Which of 11 crystals that contain aluminium gives an effective hole mass of 0.848 mₑ? We accept results within 0.030 mₑ. Calculations use PBEsol in GPAW, one candidate at a time.

Earlier calculations cover the minimum direct gap of each candidate. The values are collected in this table.

```
candidate	structure	minimum direct gap (eV)
AlGa4Sb5	I-4	0.35
Al2In3As5	Imm2	0.36
ScAl2BiO6	I-42m	2.60
AlGaCdTe4	I-4	1.48
Al2Ga2AsP3	Amm2	1.38
Al2SeS	Pmn2_1	1.78
ScAl2GaO6	P-3m1	3.27
AlBP2	R3m	1.44
Al2GaIn2As5	Cm	0.56
AlGaCu2Te4	I-4	0.67
Al2AsP	P-4m2	1.34
```

In earlier results for crystals that contain aluminium, candidates whose minimum direct gap is larger mostly have an effective hole mass that is larger. We rely on this when choosing. First up is Al2Ga2AsP3, with an effective hole mass of 0.239 mₑ. The result is below the target. The next candidate should have a larger minimum direct gap. We take ScAl2GaO6, whose minimum direct gap is 3.27 eV, and get 0.848 mₑ. This is the crystal the search was after. It took two runs to find it.